The question here is which of 14 crystals of space group P2_1/m has a minimum direct gap of 6.09 eV, within 0.20 eV. We calculate the minimum direct gap for one candidate at a time, using r2SCAN in VASP 6.6.1. Earlier calculations provide the mean nearest-neighbour distance of every candidate, as summarized in the following table.

| candidate | mean nearest-neighbour distance (Å) |
|---|---|
| NaMoO3F | 1.91 |
| Si5Sn | 2.38 |
| PbSO3 | 1.74 |
| YGa2N3 | 1.98 |
| BaCSNCl | 2.00 |
| MgSnO2 | 2.03 |
| Si2SnN4 | 1.77 |
| Y2O3 | 2.25 |
| Sc3AlN4 | 2.17 |
| Sb2Se3 | 2.70 |
| HfTiS4 | 2.48 |
| KLaSiS4 | 2.39 |
| HfSi2N4 | 1.77 |
| Na2H3CO4F | 1.36 |

In crystals of space group P2_1/m, as earlier results show, the minimum direct gap mostly decreases as the mean nearest-neighbour distance becomes larger. This served as our guide in the search. Our first candidate, Sc3AlN4, gives a minimum direct gap of 0.66 eV. Too low, so we move to a smaller mean nearest-neighbour distance. The candidate Na2H3CO4F has 1.36 Å and gives 5.98 eV. This crystal therefore meets the requirement, which completes the search after two runs.